### Which of the crystals that contain hafnium has the wanted Young's modulus

Aim: among 12 crystals that contain hafnium, find one with a Young's modulus of 266.80 GPa, within 7.00 GPa. Candidates are calculated one by one with PET-MAD-S 1.6 in UPET 0.3.1.

Earlier calculations already provide the formation energies of the candidates, shown here:

```
candidate,structure,formation energy (eV/atom)
HfSiC2,Pm,-0.2942
HfTi2C3,I4/mmm,-1.0366
Y2Hf3PC4,R3m,-0.9207
HfTi2NbN4,P4mm,-1.7504
HfWSi4,C2/m,-0.2898
ZrHfTiN3,P3m1,-1.9425
Hf4TaN5,I4/mmm,-1.7295
HfNb2N3,C2/m,-1.4256
Zr4HfNbN6,Cm,-1.8309
Zr3HfCN3,R3m,-1.7744
Hf2Nb2C3N,R3m,-1.1057
HfTi2TaSi8,Pm,-0.4958
```

Since a higher formation energy has mostly meant a lower Young's modulus for crystals that contain hafnium in earlier results, the next candidate is picked by its formation energy. Hf2Nb2C3N comes first. Its Young's modulus is 399.77 GPa. The result is too high. Next comes HfWSi4, whose formation energy is higher (−0.2898 eV/atom). It gives 261.10 GPa. This crystal fits the target, so the search stops here.